We look for a crystal with a mean nearest-neighbour distance of 2.039 Å, give or take 0.040 Å, among 13 crystals that contain arsenic. Each candidate is calculated in turn with MACE-MPA-0 in MACE 0.3.16.

Each candidate's mean atomic mass is already available and is shown in the table.

```
candidate    structure  mean atomic mass (u)
FeSbAs          Pmn2_1                  84.2
GaInAsP             Cm                  72.6
Mg2Pb3As3         P4mm                 111.9
AlIn4As2P3          Cm                  72.9
YIn3As2Br6        Fmmm                  88.6
Al2GaInAs3P       Amm2                  61.8
TaNbSbAsO10       Amm2                  45.0
GaB5As6           Pmm2                  47.8
Ga6AsP5           Pmm2                  54.0
In6AsP5             Cm                  76.6
Ga5SbAs2P2         R3m                  68.2
KSr2AsCl2        P-6m2                  60.0
Ga3AsP2          I-4m2                  57.7
```

Earlier results suggest a useful rule for crystals that contain arsenic: those with a higher mean atomic mass mostly have a larger mean nearest-neighbour distance. The search followed this rule. The first candidate is GaInAsP, and its mean nearest-neighbour distance comes out as 2.490 Å. To bring the value down, we take GaB5As6, which has a lower mean atomic mass (47.8 u). This gives 2.114 Å. The result is above the target. We therefore pick TaNbSbAsO10, whose mean atomic mass is lower at 45.0 u, and obtain 1.846 Å. The search is stopped at this point. Taken together, the results and the search rule place the mean atomic mass of the wanted crystal between 45.0 u and 47.8 u, with 2.039 Å as the aim. No untried candidate has a mean atomic mass inside that interval. The nearest value we obtained was 2.114 Å, for GaB5As6.